Goal: among 14 crystals of three elements, find one with a mean nearest-neighbour distance of 2.0505 Å within 0.0300 Å. Each candidate is calculated in turn with PBEsol using Quantum ESPRESSO. The table below lists the mean atomic mass of each candidate, which is already known.

| candidate | mean atomic mass (u) |
|---|---|
| HfTiN (Pmn2_1) | 80.12 |
| Nb6GaPb (Pm-3) | 104.29 |
| ZrRuSi2 (Pmc2_1) | 62.12 |
| Zn3Te2Se (P-3m1) | 88.39 |
| HgPt2Se3 (P-3m1) | 137.94 |
| NbV5Ni2 (P-4m2) | 58.13 |
| In4Sb3As (P3m1) | 112.44 |
| TiNiSb (half-Heusler) | 76.11 |
| GaIn3N4 (C2/m) | 58.78 |
| B2SbAs (P-4m2) | 54.58 |
| AlBAs2 (P-4m2) | 46.91 |
| Na3AlF6 (Fm-3m) | 20.99 |
| Mg3Cd2O5 (I4/mmm) | 37.77 |
| AlBN2 (P-4m2) | 16.45 |

Guiding the choice is a trend from earlier results for crystals of three elements: those with a higher mean atomic mass mostly have a larger mean nearest-neighbour distance.

The first candidate is Nb6GaPb, and its mean nearest-neighbour distance comes out as 2.6092 Å. Above target, so the search moves to a lower mean atomic mass: Mg3Cd2O5 at 37.77 u gives 2.1593 Å. From the last two results, a straight line points to a mean atomic mass near 21.68 u. Running Na3AlF6, at 20.99 u, gives 2.0436 Å. The search ends here, after three runs: this crystal meets the target, 2.0505 Å.